To find out which biaxial strain in the (0001) plane brought the volume per atom of Zr3Si3N8 (R3) to 11.230 Å³ (within 0.030 Å³), I did a series of calculations in MACE with MACE-MPA-0. Runs were possible at -4.5, -3, -1.5 and 0 % and at no other settings.

The first run, at 0 %, gave 11.920 Å³.

With the result too high, I used the fact that stretching a crystal usually gives it more volume to pick the side of the next step. -1.5 % gave 11.681 Å³.

A straight line through the last two runs reached the target at about -4.3 %. The nearest available setting was -4.5 %, which gave 11.251 Å³.

Since that was close enough to 11.230 Å³, no further runs were needed.

The runs described above, in the order they were made, were as follows:

| strain (%) | volume per atom (Å³) |
|---|---|
| 0 | 11.920 |
| -1.5 | 11.681 |
| -4.5 | 11.251 |